# Crystals that contain selenium screened for a target formation energy

Among 12 crystals that contain selenium, which one has a formation energy of -0.2745 eV/atom, within 0.0100 eV/atom? To answer this, we calculate the formation energy with PBE+D3(BJ) in Quantum ESPRESSO 7.5, one candidate after another. Earlier calculations give the mean nearest-neighbour distance for every candidate. The following table lists them.

```
candidate     structure  mean nearest-neighbour distance (Å)
Al4TeSeS2          P3m1                                 2.44
In2Se2S            P3m1                                 2.66
GaSe              P-6m2                                 2.46
GaInSeS           P-6m2                                 2.51
In4TeSe2S          P3m1                                 2.68
GaIn3Te2Se2        P3m1                                 2.69
Bi3Te2Se          P-3m1                                 3.03
Bi2Sb2Te4SeS         Cm                                 2.95
InSb3Se3S3          R3m                                 2.74
GaIn5Se5S          P3m1                                 2.61
SnSe2         CdI2 type                                 2.73
Hg6SeS5            P3m1                                 2.57
```

The choice is guided by a trend. For crystals that contain selenium, those with a larger mean nearest-neighbour distance mostly show a higher formation energy.

We begin with In2Se2S. The result is -0.5321 eV/atom. This is too low. The next candidate should have a larger mean nearest-neighbour distance. We take Bi3Te2Se, with a mean nearest-neighbour distance of 3.03 Å. It gives -0.2240 eV/atom. On a linear estimate, the target corresponds to a mean nearest-neighbour distance of about 2.97 Å. The nearest remaining candidate is Bi2Sb2Te4SeS, with a mean nearest-neighbour distance of 2.95 Å. It yields -0.2306 eV/atom. The value is too high. A smaller mean nearest-neighbour distance is called for, so SnSe2 comes next (2.73 Å). The result is -0.3662 eV/atom. Too low. We move to a larger mean nearest-neighbour distance and select InSb3Se3S3, with 2.74 Å. There the value is -0.3639 eV/atom. This search closes without a result after five runs. Its guiding rule and the values found so far point to a mean nearest-neighbour distance above 2.74 Å and below 2.95 Å. No candidate left untried lies in that window. The best approach was -0.2306 eV/atom, for Bi2Sb2Te4SeS.